How to screen crystals with the Heusler structure that contain germanium for a target lattice parameter a

This search goes through 10 crystals with the Heusler structure that contain germanium to find one with a lattice parameter a of 6.1002 Å, within 0.0100 Å. The lattice parameter a is calculated with SevenNet-l3i5 in SevenNet 0.13.0, one candidate at a time. The following table shows the mean atomic mass of each candidate, known in advance.

```
candidate  mean atomic mass (u)
LiAg2Ge                    73.8
CrCo2Ge                    60.6
LiPt2Ge                   117.4
Co2PdGe                    74.2
Ru2SiGe                    75.7
Co2NiGe                    62.3
ZnCo2Ge                    64.0
Co2ReGe                    94.2
Co2PtGe                    96.4
MnCo2Ge                    61.4
```

Among crystals with the Heusler structure that contain germanium, those with a higher mean atomic mass have mostly shown a larger lattice parameter a in earlier results. That rule guides the choice here.

The first candidate is Ru2SiGe, and its lattice parameter a comes out as 5.9723 Å. Because the result is too low, we choose Co2ReGe, whose mean atomic mass of 94.2 u is higher. Its result is 5.8586 Å. Here Co2ReGe breaks the rule of thumb, since its result lies further from the target. This shows that mean atomic mass is not everything, so we keep searching. Because the result is too low, we choose LiPt2Ge, whose mean atomic mass of 117.4 u is higher. Its result is 6.0980 Å. That value is close enough to the target of 6.1002 Å, and this crystal is the one the search was after. It took three runs.